Target: a density of 5.632 g/cm³, within 0.010 g/cm³, for NbPtSnS6 (Cm). Setting varied: biaxial strain in the (010) plane. Method: PBE+D3(BJ) in VASP. No setting other than -2.4, -1.6, -0.8 and 0 % can be run.

Starting at 0 %, the value is 5.566 g/cm³. It is known that stretching a crystal usually lowers its density. The value so far is too low, so the search continues with -1.6 %, which yields 5.712 g/cm³. By a linear estimate the target lies at about -0.72 %. The run at -0.8 %, the nearest setting, gives 5.639 g/cm³. This is within the tolerance, so the search ends.

For reference, the full set of runs follows in chronological order.

```json
[
  {"strain (%)": 0, "density (g/cm³)": 5.566},
  {"strain (%)": -1.6, "density (g/cm³)": 5.712},
  {"strain (%)": -0.8, "density (g/cm³)": 5.639}
]
```